Finding the biaxial strain in the (0001) plane at which Pt2SnS6 (P-3m1) reaches a target band gap

For Pt2SnS6 (P-3m1), the biaxial strain in the (0001) plane is varied until the band gap comes to 0.561 eV, within 0.020 eV. The calculations use GLLB-SC in GPAW. The crystal structures had been relaxed beforehand with PBE+D3(BJ). No settings other than -2, -1, 0, +1 and +2 % can be run.

Starting at 0 % gives 0.642 eV. This is above the target. One run does not show which way to go, so a second run is made at −2 %. It gives 0.843 eV.

From the last two runs, a linear estimate gives roughly +0.8 %. The closest setting that can be used is +1 %. It yields 0.556 eV. That meets the target of 0.561 eV. Search complete.